Target: an in-plane stress of 1.013 GPa ± 0.200 GPa for LaPd3Se4 (Pm-3n). Parameter varied: biaxial strain in the (110) plane. Method: PET-MAD-S 1.6, UPET. No setting other than -1.5, -0.75, +0.75 and +1.5 % can be used in the runs.

Run 1, at -0.75 %, gives -0.797 GPa.
At this stage the result is too low, and more stretching needs more tensile stress. Setting +1.5 % is therefore run next. It gives 1.655 GPa.
On a linear estimate the target lies at about +0.91 %. Of the settings available, +0.75 % is nearest. It gives 0.924 GPa.
This is within the tolerance, and the search ends.